# Search for the pressure that gives VSi2B (R3m) the wanted lattice parameter c

Here the question is at what pressure the lattice parameter c of VSi2B (R3m) comes to 19.048 Å within 0.010 Å, and it is answered by PBE calculations run in GPAW. At 0, 2, 4 and 8 GPa, and at no other setting, runs could be performed.

The search begins at 0 GPa, where the result is 19.130 Å.

It is known that pressure usually shortens the lattice parameters. With the current value too high, 2 GPa is chosen next and yields 19.054 Å. With 19.054 Å at 2 GPa, the target is met after two runs.